Searching among crystals that contain aluminium for a chosen bulk modulus

The question is which of 9 crystals that contain aluminium has a bulk modulus within 6.00 GPa of 164.40 GPa. Calculations with PET-OMat-S in UPET are made for one candidate after another. The table below lists the formation energy for each candidate. The values come from earlier calculations.

\begin{tabular}{lrr}
\hline
candidate & structure & formation energy (eV/atom) \\
\hline
Na2AlGaS4 & I-4 & -1.10 \\
InAlSb2 & R3m & -0.11 \\
Al8Pt5Ru3 & Pm-3m & -0.90 \\
TaAl2Pt & I4/mmm & -0.31 \\
GaAlSb2 & P-4m2 & -0.14 \\
Sc2Al2GaInN6 & C2 & -0.93 \\
Y2Sc3AlN6 & Cm & -1.67 \\
Sc2Al2InN5 & C2/c & -1.12 \\
MnAlInNi & P4mm & -0.19 \\
\hline
\end{tabular}

Earlier results for crystals that contain aluminium point to a relation between formation energy and bulk modulus. A higher formation energy mostly comes with a lower bulk modulus. The search is guided by this relation. Beginning with Al8Pt5Ru3, the calculated bulk modulus is 192.35 GPa. The result is above the target. The next candidate, TaAl2Pt, has a higher formation energy of -0.31 eV/atom and gives 164.10 GPa. This crystal is therefore the one that was sought.